Tuning the volume per atom of AlGa3O6 (R3) through the biaxial strain in the (0001) plane

At which biaxial strain in the (0001) plane does the volume per atom of AlGa3O6 (R3) come to 10.345 Å³, within 0.040 Å³? This is answered with calculations using GFN1-xTB in tblite. At settings other than -3, -1.5, 0, +1.5 and +3 %, no runs could be done.

A first run at +3 % results in 10.728 Å³.

Up to this point the value was too high. It is known that stretching a crystal usually gives it more volume, so the search moved to +1.5 % and obtained 10.530 Å³.

A straight line through the last two runs reaches the target at about +0.1 %. The nearest available setting is 0 %, which gives 10.330 Å³.

The difference from the target is within the tolerance, and the search was complete after three runs.